Which of 10 films that contain oxygen has a work function of 3.103 eV, within 0.100 eV? To answer this, the work function is calculated for one candidate at a time with PBEsol in Quantum ESPRESSO 7.5. For each candidate, the mean nearest-neighbour distance is known from earlier calculations and is given here.

```
candidate          crystal structure                     film  mean nearest-neighbour distance (Å)
VRuO4(100)                      Cmmm                   13.0 Å                                1.883
Sr2VO4(001)                   I4/mmm                    6.3 Å                                2.115
NaRhO2(11-20)                   R-3m                    4.7 Å                                2.061
TaCrO4(010)                     Cmmm                   13.1 Å                                1.940
NbO2(001)                       C2/m                   18.9 Å                                1.924
Ir3Ru3Se2O10(010)                  –  10 Å, Se at the surface                                1.980
YCrO4(001)                    I4_1/a                    5.6 Å                                1.787
SrFe2O3(100)                    Cmmm                    5.8 Å                                1.997
LiCoO2(11-20)                   R-3m                    7.0 Å                                1.896
Ti3Se2O4(110)                      –   8 Å, Se at the surface                                1.993
```

Earlier results for films that contain oxygen show that those with a larger mean nearest-neighbour distance mostly have a smaller work function, and this guides the choice.

For the first candidate, Sr2VO4(001), the work function comes out as 1.767 eV.

A smaller mean nearest-neighbour distance is needed after this low result, and SrFe2O3(100), at 1.997 Å, is calculated next, giving 3.164 eV.

In total two runs were needed to find the crystal that was looked for.